Among 11 films with (110) faces, we search for one with an ionisation energy of 4.7 eV within 0.2 eV, calculating each candidate separately with r2SCAN in GPAW 26.7.0.

Values of band gap from earlier calculations are collected for all candidates in the following table.

| candidate | crystal structure | film | band gap (eV) |
|---|---|---|---|
| InSb(110) | zinc blende | 7.0 Å | 0.5 |
| NaNO2(110) | Imm2 | 6.1 Å | 3.1 |
| Ba2S3(110) | I4_1md | 8.3 Å | 2.4 |
| HgCdTe2(110) | Pmc2_1 | 11.9 Å | 1.1 |
| SiO2(110) | I-42d | 8.8 Å | 4.4 |
| SiGeO4(110) | I4_1md | 8.6 Å | 3.8 |
| AlPO4(110) | C222_1 | 10.2 Å | 6.0 |
| Ba2CaMoO6(110) | Fm-3m | 8.8 Å | 2.2 |
| AgGaS2(110) | I-42d | 6.0 Å | 2.4 |
| HfSiO4(110) | I4_1/amd | 9.3 Å | 5.1 |
| ZrCoBi(110) | half-Heusler | 11.0 Å | 0.2 |

The next candidate was chosen using a trend from earlier results for films with (110) faces: a larger band gap mostly goes with a higher ionisation energy.

1. The first calculation, for HfSiO4(110), gives 8.2 eV.
2. Too high, so a crystal with a smaller band gap is tried: HgCdTe2(110), at 1.1 eV, which gives 5.3 eV.
3. The last two results give a linear estimate of about 0.3 eV for the band gap. Among the candidates left, ZrCoBi(110) is closest with 0.2 eV, and its result is 4.0 eV.
4. A straight line through the last two results puts the target at a band gap of about 0.7 eV. Of the remaining candidates, InSb(110) comes nearest (0.5 eV), and it gives 4.8 eV.

This crystal is therefore the one the search was looking for.